The question was at which pressure the lattice parameter c of Ti2FeRuO6 (R3) would reach 14.392 Å, within 0.002 Å, and we answered it with PET-OMAD-S calculations in UPET. Only the settings 0, 1.5, 3 and 4.5 GPa are admissible for the calculations.

We started at 0 GPa and got 14.414 Å. At this point the value was too high. We knew that pressure usually shortens the lattice parameters, so we moved to 3 GPa, which gave 14.393 Å. This was close enough to 14.392 Å, so no further runs were needed.